For TaNbN2 (P-3m1) I look for the biaxial strain in the (11-20) plane at which the mean nearest-neighbour distance comes to 2.2357 Å, within 0.0010 Å, using optB88-vdW calculations in CP2K 2026.2. My calculations are limited to the following settings: -0.75, 0, +0.75 and +1.5 %.

I begin at +0.75 %, which gives 2.2333 Å.

I have a value that is too low. Because stretching a crystal usually moves its atoms apart, the next setting to try is +1.5 %, and it yields 2.2398 Å. The search stops here without success. The results for +0.75 % and +1.5 % enclose 2.2357 Å, but both fall outside the tolerance. Of the two, +0.75 % comes closest with 2.2333 Å. A linear estimate between them gives about +1.03 %.